The question was which of 13 crystals that contain tin had a band gap of 0.743 eV, within 0.040 eV. It was answered by rev-vdW-DF2 calculations in Quantum ESPRESSO, one candidate after another. For each candidate, the formation energy from earlier calculations is given here.

```
candidate           formation energy (eV/atom)
MoSnTe4 (P-6m2)                        −0.0661
TaSnTe3Se (P3m1)                       −0.1613
ZrSnS4 (P3m1)                          −1.1053
GeSnBi2Te5 (R3m)                       −0.1956
Si5Ge3Sn3C5 (P3m1)                      0.3950
SnCl2 (Pnma)                           −1.1984
TiSn4Se2S8 (P3m1)                      −0.6321
CuSnS2 (P4mm)                          −0.2767
Ge7SnSe5S3 (Pm)                        −0.3310
PtSnS4 (P2/m)                          −0.5152
Ge2SnTe2Se (P3m1)                      −0.2032
Ta2Si3Sn2C3 (R3m)                       0.5174
MgGe2SnTe5 (P3m1)                      −0.2424
```

Among crystals that contain tin, a higher formation energy mostly went with a smaller band gap in earlier results, and the search made use of this.

The search began with MoSnTe4, whose band gap came out as 0.000 eV. The result was below the target, and the next candidate was chosen with a lower formation energy. This was PtSnS4 (−0.5152 eV/atom), which gave 0.768 eV. This was the crystal that had been looked for, and the search ended after two runs.